The question addressed by these r2SCAN calculations in the unnamed plane-wave code is at which biaxial strain in the (001) plane the c-axis Drude plasma energy of AlCo (CsCl type) equals 4.09 eV, within a tolerance of 0.02 eV. Only the settings -1.6, -0.8, +0.8 and +1.6 % were available for the runs.

A first calculation at -0.8 % returns 3.94 eV.

The value is below the target. Since one run alone does not indicate the direction, a second calculation follows at +1.6 %, yielding 3.68 eV.

From the last two runs, a linear estimate puts the target at about -2.18 %. The closest setting available is -1.6 %, and there the result is 4.08 eV.

Since this falls within the tolerance, the search is finished.

The table below lists all runs described above, in the order in which they were made.

| strain (%) | c-axis Drude plasma energy (eV) |
|---|---|
| -0.8 | 3.94 |
| 1.6 | 3.68 |
| -1.6 | 4.08 |